# Worked example: which biaxial strain in the (0001) plane yields the wanted band gap for HfSe2 (CdI2 type)

Exercise: find the biaxial strain in the (0001) plane for which the band gap of HfSe2 (CdI2 type) equals 0.170 eV to within 0.008 eV. We use PBE+D3(BJ), as implemented in VASP. The calculations are limited to the settings -0.8, 0, +0.8 and +1.6 %.

The first run is at +0.8 %. It gives 0.298 eV. The result is above the target. To learn which way the value moves, we run at −0.8 %. This gives 0.174 eV. That is close enough to 0.170 eV. No further run is needed.